This search seeks the pressure for which GeO (P4/nmm) has a lattice parameter c of 4.335 Å, with a tolerance of 0.008 Å. Each run is a rev-vdW-DF2 calculation performed in VASP. Within this study, a crystal can be evaluated at 0, 0.5, 1 and 1.5 GPa only.

At 0 GPa, the initial calculation yields 4.389 Å. The result up to this point is too high. Given that pressure usually shortens the lattice parameters, the setting 1 GPa is examined next. It gives 4.313 Å. Drawing a straight line through the two most recent points, one expects the target at roughly 0.71 GPa. The run at 0.5 GPa, the nearest available setting, gives 4.352 Å. Although 4.335 Å lies between the results for 0.5 GPa and 1 GPa, which are adjacent among the available settings, neither result falls within the tolerance. Of the two, 0.5 GPa comes closest, with 4.352 Å. Interpolating linearly gives an estimate of about 0.72 GPa.